The share of S replaced by Te at which the band gap of SnS (Pnma) reaches 0.28 eV, within 0.03 eV, is determined from calculations with r2SCAN+rVV10 in VASP. Only the settings 0, 12.5, 62.5, 75 and 100 % could be sampled in the runs.

The initial run is performed at 62.5 % and gives 0.63 eV. The result exceeds the target. The direction of change cannot be inferred from one run alone, so a second run is made at 75 %. It gives 0.62 eV. The change moved the result towards the target without reaching it, so the setting is advanced further to 100 %. This gives 0.27 eV. This is within the tolerance of the target, 0.28 eV, and the search was ended after three runs. Interpolating between the results, a value of exactly 0.28 eV corresponds to a setting of approximately 99.3 %.